### Finding the biaxial strain in the (001) plane that gives Al2CuAg (P2/m) a chosen density

Calculations with r2SCAN in the unnamed code are used to find the biaxial strain in the (001) plane at which Al2CuAg (P2/m) has a density of 6.220 g/cm³. A deviation of up to 0.010 g/cm³ is accepted. A run can be set up at -2.4, -1.2, 0, +1.2 and +2.4 %, but not at any other setting.

The first run, at 0 %, gives 6.282 g/cm³.

The current result is too high, and stretching a crystal usually lowers its density. The search therefore continues with +2.4 %, which gives 6.133 g/cm³.

A straight line through the last two runs reaches the target at about +1.0 %. The nearest available setting is +1.2 %, which gives 6.221 g/cm³.

That meets the target within the tolerance, so the search finishes with three runs.